We want to find the pressure at which Ni8Si3Ge (Imm2) has a lattice parameter b of 9.81 Å, give or take 0.01 Å. To do so, we run calculations with PBEsol in VASP. The calculations can only be carried out at a fixed set of settings, namely 0, 2, 4, 6 and 8 GPa.

The first run, at 6 GPa, gives 9.78 Å. It is known that pressure usually shortens the lattice parameters. Because the result obtained so far is too low, the next run uses 2 GPa, and it yields 9.84 Å. Drawing a straight line through the two most recent results points to about 4.0 GPa. We take the closest setting, 4 GPa, and get 9.81 Å. This result is within the tolerance, which brings the search to an end.